### Setting the phonon-limited hole mobility at 300 K of ZnCdTeSe (Pmm2) through the biaxial strain in the (001) plane

The task is set for ZnCdTeSe (Pmm2). At which biaxial strain in the (001) plane does its phonon-limited hole mobility at 300 K come to 91 cm²/(V s), within 2 cm²/(V s)? Calculations with r2SCAN in VASP are used to answer this. The mobility also draws on other calculations: HSE06 bands from VASP, and GGA electron–phonon couplings from Quantum ESPRESSO. Only the settings 0, +1, +2 and +3 % are available for runs.

A first run at +2 % gives 103 cm²/(V s). The value is too high. Which way to go cannot be told from one run. A second run at +1 % gives 115 cm²/(V s). A straight line through the last two results points to about +3.0 %. The closest available setting, +3 %, gives 90 cm²/(V s). The result is close enough to 91 cm²/(V s), and the search is complete.

For reference, the runs are tabulated below in the sequence in which they were performed.

| strain (%) | hole mobility at 300 K (cm²/(V s)) |
|---|---|
| 2 | 103 |
| 1 | 115 |
| 3 | 90 |